## Finding the biaxial strain in the (0001) plane that gives WN (wurtzite) a chosen minimum optical phonon frequency

My aim was to find the biaxial strain in the (0001) plane for which the minimum optical phonon frequency of WN (wurtzite) comes to 74.95 cm⁻¹ with an accuracy of 0.50 cm⁻¹. I did this with PBEsol in VASP. Only -3.6, -2.4, -1.2 and 0 % could be used as settings in my runs.

For a starting point I chose 0 %. This gave 83.34 cm⁻¹. I began with the extreme setting, but the value it gave was too high. All remaining settings lay on one side of it. With −2.4 % I obtained 74.99 cm⁻¹. Because this result is within the tolerance of the target, I did not need any further runs.